# Ba2SrTi3O9 (Cmmm): finding the right pressure for a target lattice parameter c

Task: tune the pressure until Ba2SrTi3O9 (Cmmm) has a lattice parameter c of 3.93 Å, within 0.01 Å. All runs are MACE-MPA-0 in MACE. The available settings are limited to 0, 5, 10 and 20 GPa, and the answer must be sought among these.

At 0 GPa the first run comes out at 4.00 Å. 10 GPa is the next setting to try, since the current value is too high and pressure usually shortens the lattice parameters. It comes out at 3.93 Å. That is within the tolerance, so the search stops here after two runs.